Target density for Cs2NaLaCl6 (P4/mmm): search over pressure

Calculations with r2SCAN in VASP 6.6.1 are used to determine the pressure at which the density of Cs2NaLaCl6 (P4/mmm) equals 3.620 g/cm³, within 0.040 g/cm³. Runs can be performed at 0, 2, 4, 6 and 8 GPa, and at no other setting.

A first calculation at 0 GPa gives 3.162 g/cm³. It is known that pressure raises the density. As the value was too low, the search moved to 2 GPa, and the result was 3.427 g/cm³. The linear estimate from the last two runs is about 3.5 GPa. The run is made at 4 GPa, the nearest available setting, and gives 3.624 g/cm³. The deviation from the target is within the tolerance. The search therefore ends.